We seek a crystal with a substitution energy of 1.06 eV, within 0.08 eV, among 8 point defects in crystals that contain germanium. Each candidate is calculated in turn with r2SCAN+SOC, using the unnamed plane-wave code.

Earlier calculations give the change in volume per atom of each candidate. The values are listed below.

| candidate | crystal structure | defect | change in volume (%) |
|---|---|---|---|
| V3Ge | Pm-3n | Sn-doped, cell of 32 atoms | 1.645 |
| CdCu2GeS4 | Pmn2_1 | Bi-doped, cell of 32 atoms | 3.443 |
| Ti6SiGe2 | P-62m | As-doped, cell of 54 atoms | 0.073 |
| ZnCu2GeSe4 | I-42m | In-doped, cell of 32 atoms | 2.588 |
| Cu2HgGeS4 | Pmn2_1 | Si-doped, cell of 32 atoms | -0.934 |
| Sc5Ge3 | P6_3/mcm | Hf-doped, cell of 32 atoms | -0.284 |
| Zn2GeSnN4 | Pc | Ga-doped, cell of 32 atoms | 0.221 |
| Hf4Co7Ge6 | Im-3m | Zr-doped, cell of 34 atoms | 0.233 |

Earlier results for point defects in crystals that contain germanium show that a larger change in volume per atom mostly goes with a higher substitution energy. This trend guides the choice of candidates.

Zr-doped Hf4Co7Ge6 is calculated first. The result is -0.12 eV. This result is too low. A crystal with a larger change in volume per atom is taken next. This is In-doped ZnCu2GeSe4, with a change in volume per atom of 2.588 %, and it gives 0.80 eV. A linear estimate based on the two most recent results suggests a change in volume per atom of about 3.254 %. The nearest remaining crystal is Bi-doped CdCu2GeS4, whose change in volume per atom is 3.443 %. It gives 1.81 eV. The search ends without a match. The results so far and the rule that guided the search put the change in volume per atom of the wanted crystal between 2.588 % and 3.443 %. None of the untried candidates falls in that range. The closest result was that of In-doped ZnCu2GeSe4, at 0.80 eV.